Picking a crystal from the crystals that contain arsenic by its elastic constant C12

Using LDA in GPAW 26.7.0, I compute the elastic constant C12 of one candidate after another among 10 crystals that contain arsenic until one is at 56 GPa to within 4 GPa. The volume per atom for every candidate is known from previous runs. Here they are:

| candidate | volume per atom (Å³) |
|---|---|
| In2BAsP2 (I-4m2) | 20.25 |
| Be2CuAs2 (P-3m1) | 13.74 |
| In2AsP (P3m1) | 25.91 |
| GaB2SbAs2 (P3m1) | 17.58 |
| GaAs (wurtzite) | 22.32 |
| TiRhAs (half-Heusler) | 16.16 |
| WAs (I4_1md) | 15.70 |
| ScGaAsP (R3m) | 23.58 |
| Al3As2P (P3m1) | 21.59 |
| AlTlAsP (P3m1) | 24.13 |

Previous results for crystals that contain arsenic link a larger volume per atom with a lower elastic constant C12 in most cases, and I choose the next candidate with that in mind. Starting with In2AsP, I get an elastic constant C12 of 49 GPa. To bring the value up I chose AlTlAsP, whose volume per atom of 24.13 Å³ is smaller. Its result is 49 GPa. That is too low, so next is a crystal with a smaller volume per atom: ScGaAsP, at 23.58 Å³. It gives 51 GPa. Too low. I moved to GaAs, whose volume per atom is smaller (22.32 Å³), and got 51 GPa. Below target. Next candidate: Al3As2P, volume per atom 21.59 Å³, which is smaller. It gives 52 GPa. That matches 56 GPa within tolerance, so I have my crystal.